## A crystal with a chosen elastic constant C12 among crystals of two elements

The question is which of 11 crystals of two elements reaches an elastic constant C12 of 33 GPa, within 7 GPa. Each candidate is calculated in turn, with PBEsol in VASP. The formation energy of every candidate is known from earlier calculations:

| candidate | structure | formation energy (eV/atom) |
|---|---|---|
| RbBr | CsCl type | −1.831 |
| ThNi2 | cubic Laves | −0.368 |
| NbNi4 | I4/m | −0.231 |
| TaSe4 | P4/mcc | −0.543 |
| MgRu2 | cubic Laves | 0.229 |
| TaNb2 | I4/mmm | −0.008 |
| NaBi | P4/mmm | −0.314 |
| SrAs | P-62m | −1.078 |
| AgIr3 | P4/mmm | 0.205 |
| Ag3Au | Cu3Au type | −0.048 |
| CuIr | P-3m1 | 0.110 |

For crystals of two elements, earlier results link formation energy and elastic constant C12. A higher formation energy mostly comes with a higher elastic constant C12. The choice below follows this.

ThNi2 is calculated first. The elastic constant C12 is 121 GPa. Above the target. Next candidate: TaSe4, with a lower formation energy of −0.543 eV/atom. Result: 29 GPa. It meets the target of 33 GPa within the tolerance. The search stops after two runs.